## Share of Ga replaced by Al required for a given mean nearest-neighbour distance of Ga2AsP (P2_1/m)

Calculations with PET-OMAD-S in UPET 0.3.1 determine which share of Ga replaced by Al brings the mean nearest-neighbour distance of Ga2AsP (P2_1/m) to 2.3679 Å, within 0.0009 Å. Only the settings 0, 25, 62.5, 75 and 100 % are accessible to the calculations.

A first calculation at 62.5 % gives 2.3651 Å.

The value is too low. With a single run the direction is unknown, so a second run follows at 75 %, giving 2.3675 Å.

With this result inside the tolerance of the target, the search is complete.